The density of Si2Ge5C (P3m1) depends on the biaxial strain in the (0001) plane. We look for the setting that gives 4.78 g/cm³, within 0.01 g/cm³. Each run uses LDA in GPAW 26.7.0. Our data set gives results at -1, -0.5, 0, +0.5 and +1 % only.

We start at 0 %. The result is 4.75 g/cm³.

Physics points the way here: stretching a crystal usually lowers its density. With the value too low, we pick −0.5 %. The result is 4.78 g/cm³.

This lies within the tolerance of the target, so the search ends.